### Searching crystals that contain zinc for a target band gap

Which of these 16 crystals that contain zinc has a band gap of 0.675 eV, within 0.070 eV? We calculate the band gap one candidate at a time with LDA in CP2K. All geometries come from an earlier relaxation with r2SCAN. The table gives the known mean atomic mass of each candidate.

```json
[
  {"candidate": "MgZnO2", "structure": "I4_1/amd", "mean atomic mass (u)": 30.4},
  {"candidate": "MgZn3CdSe5", "structure": "Imm2", "mean atomic mass (u)": 72.8},
  {"candidate": "Zn5Te2Se2S", "structure": "Imm2", "mean atomic mass (u)": 77.2},
  {"candidate": "Zn3P2", "structure": "Pn-3m", "mean atomic mass (u)": 51.6},
  {"candidate": "Zn2Cd4Se5S", "structure": "P3m1", "mean atomic mass (u)": 83.9},
  {"candidate": "ZnHg4Te5", "structure": "R3m", "mean atomic mass (u)": 150.6},
  {"candidate": "ZnSnO3", "structure": "R-3", "mean atomic mass (u)": 46.4},
  {"candidate": "Zn3Hg3TeS5", "structure": "P3m1", "mean atomic mass (u)": 90.5},
  {"candidate": "Zn5HgTe6", "structure": "Cm", "mean atomic mass (u)": 107.8},
  {"candidate": "MgZn4S3O2", "structure": "Imm2", "mean atomic mass (u)": 41.4},
  {"candidate": "Zn4TeSe2S", "structure": "Pmm2", "mean atomic mass (u)": 72.4},
  {"candidate": "Mg3Zn3Cd2O8", "structure": "Cm", "mean atomic mass (u)": 38.9},
  {"candidate": "Zn4SiGeSn2N8", "structure": "P1", "mean atomic mass (u)": 44.5},
  {"candidate": "Mg3Zn3Al4N8", "structure": "C2", "mean atomic mass (u)": 27.2},
  {"candidate": "InGaZnO4", "structure": "R3m", "mean atomic mass (u)": 44.8},
  {"candidate": "Zn4Cd3O7", "structure": "Imm2", "mean atomic mass (u)": 50.8}
]
```

Among crystals that contain zinc, a higher mean atomic mass has mostly gone with a smaller band gap in earlier results, so that is our guide here.

The first candidate is Zn4Cd3O7, and it gives 0.000 eV. To bring the value up to the target, we chose a crystal with a lower mean atomic mass, namely Mg3Zn3Al4N8 at 27.2 u. The result is 1.935 eV. From the last two points, a straight line suggests a mean atomic mass of about 42.6 u. We picked MgZn4S3O2, the closest remaining candidate at 41.4 u, and got 0.630 eV. This is the one we were looking for, found after three runs.